**A target effective hole mass among crystals of three elements**

This record follows a search through 8 crystals of three elements for an effective hole mass of 0.45 mₑ, within 0.04 mₑ. Each candidate is calculated in turn with PBE+D4, using CP2K. Before these calculations, all structures had been relaxed with PBE+D3(BJ). The minimum direct gap of each candidate is known from earlier calculations and is listed below.

| candidate | minimum direct gap (eV) |
|---|---|
| GaIn3Se4 (Cm) | 0.320 |
| AlB5N6 (R32) | 3.727 |
| MgZnBr4 (P2/m) | 3.371 |
| Si2AsP (Cm) | 0.779 |
| Ga4TeSe3 (P3m1) | 0.408 |
| In3Se2S (Cm) | 0.415 |
| B4PN3 (Pmm2) | 1.254 |
| Al2PN (P-6m2) | 0.686 |

Earlier results for crystals of three elements show that those with a larger minimum direct gap mostly have a larger effective hole mass. This guides the choice of the next candidate. We start with In3Se2S. Its effective hole mass is 0.15 mₑ. Since the value falls short of the target, Si2AsP was taken next because of its larger minimum direct gap of 0.779 eV. The result is 0.46 mₑ. The search therefore ends with this crystal.